Search among 12 crystals that contain tin for an effective hole mass of 2.7 mₑ within 0.1 mₑ, calculating one candidate at a time with PBE in the unnamed plane-wave code. Each candidate already has a calculated minimum direct gap, listed below.

```json
[
  {"candidate": "SrTi2SnO6", "structure": "R32", "minimum direct gap (eV)": 1.39},
  {"candidate": "Hg4GeSnSe8", "structure": "C2", "minimum direct gap (eV)": 0.32},
  {"candidate": "K2SnPbBr6", "structure": "P4/mmm", "minimum direct gap (eV)": 1.04},
  {"candidate": "Ti2SnPbO6", "structure": "P4/mmm", "minimum direct gap (eV)": 1.33},
  {"candidate": "ZnSnP2", "structure": "I-42d", "minimum direct gap (eV)": 0.68},
  {"candidate": "ZnCd3Sn2Se5S", "structure": "P3m1", "minimum direct gap (eV)": 0.71},
  {"candidate": "SrSnB2O6", "structure": "R-3", "minimum direct gap (eV)": 4.11},
  {"candidate": "CsSnBr3", "structure": "cubic perovskite", "minimum direct gap (eV)": 0.68},
  {"candidate": "TiSnPb2O6", "structure": "P4mm", "minimum direct gap (eV)": 2.07},
  {"candidate": "Si7Ge8Sn", "structure": "Cm", "minimum direct gap (eV)": 0.39},
  {"candidate": "ZnCdSn2O6", "structure": "R3", "minimum direct gap (eV)": 1.22},
  {"candidate": "Zr3Sn3N8", "structure": "P-6", "minimum direct gap (eV)": 1.06}
]
```

Earlier results for crystals that contain tin show that those with a larger minimum direct gap mostly have a larger effective hole mass. This guides the choice.

The first candidate, ZnCd3Sn2Se5S, gives 1.0 mₑ.

The value lies below the target, and a candidate with a larger minimum direct gap is taken: TiSnPb2O6 (2.07 eV), which gives 0.6 mₑ.

With TiSnPb2O6 the result moved away from the target. So minimum direct gap is not all that counts, and the search continues. With the result below the target, the search moved to SrSnB2O6, whose minimum direct gap is larger at 4.11 eV, and obtained 2.8 mₑ.

This crystal lies within tolerance of the target, and the search is complete.